The biaxial strain in the (0001) plane at which GaAlN2 (P3m1) has a mean nearest-neighbour distance of 1.9112 Å (tolerance 0.0020 Å) is determined from a series of MACE-MPA-0+D3(BJ) calculations with MACE. Calculations are available only at 0, +1.2, +2.4 and +3.6 %.

The first run, at 0 %, gives 1.9062 Å. The result is too low. The next setting, +1.2 %, was taken on the side indicated by the fact that stretching a crystal usually moves its atoms apart. It gave 1.9152 Å. Neither 0 % nor +1.2 % gives a result within the tolerance, although the target 1.9112 Å lies between their results and no setting lies between them. The better of the two is +1.2 %, at 1.9152 Å. The linear estimate for the target is about +0.7 %.